Calculations with r2SCAN in VASP serve to find the thickness of a film with (110) faces that brings the mean nearest-neighbour distance of InAs (zinc blende) to 2.633 Å, to within 0.002 Å. Calculations are available only at 4.3, 8.6, 12.9 and 17.2 Å, so the answer must be chosen from these settings.

The search begins at 12.9 Å with a value of 2.628 Å. The value is too low so far, and the direction of change is not yet known, so 17.2 Å is tried next. The result is 2.632 Å. With this result inside the tolerance, the search stops.